Using UPET with PET-OMat-S, we determined which biaxial strain in the (001) plane brings the volume per atom of MgHg3Ge2Se8 (C2) to 28.6 Å³, allowing a deviation of 0.1 Å³. Runs are available at -0.8, 0, +0.8 and +1.6 % and at no other settings.

We began at 0 %, which yields 28.0 Å³. The current value is too low. As stretching a crystal usually gives it more volume, the appropriate next setting is +0.8 %, and this yields 28.3 Å³.

A linear estimate based on the last two points places the target near +1.60 %. We therefore ran at +1.6 %, the closest setting available, and obtained 28.7 Å³. With the target of 28.6 Å³ now matched within the tolerance, the search ends after three runs.